The search covers 14 crystals that contain cadmium, with a target longitudinal speed of sound of 5.0 km/s and a tolerance of 0.1 km/s. Calculations are made with PET-OMAD-S in UPET, one candidate at a time. Each candidate is listed below together with its known mean atomic mass.

```
candidate    structure  mean atomic mass (u)
SrCd3O4          Pm-3m                  61.1
ZnCd3TeSe2S       Amm2                  90.0
CdPb2Te2S        P-3m1                 135.7
K6ZnCdH10        I-42m                  23.5
CdAg2GeSe4       I-42m                  89.6
Li4ZnCd3As4      P-43m                  60.8
Cd6HgTe6Se          Cm                 122.8
NaCdSb          P4/nmm                  85.7
MgZn2CdTe4          Pm                  97.2
In2CdSnAs3P         Cc                  89.6
CdSiAs2           Aem2                  72.6
Mg3CdTe4            Pm                  87.0
CdZnS2            P3m1                  60.5
CdCN2             R-3m                  38.1
```

For crystals that contain cadmium, earlier calculations indicate that the longitudinal speed of sound is mostly lower where the mean atomic mass is higher. Candidates are selected with this in mind.

A longitudinal speed of sound of 3.1 km/s is obtained for CdPb2Te2S, the first candidate.

Too low. A lower mean atomic mass is chosen next, that of CdZnS2 (60.5 u), which yields 4.6 km/s.

From a straight line through the two latest results, a mean atomic mass of about 40.4 u is expected. Of the remaining crystals, CdCN2 (38.1 u) is nearest, giving 5.0 km/s.

This crystal is therefore the one that was sought, and the search ends.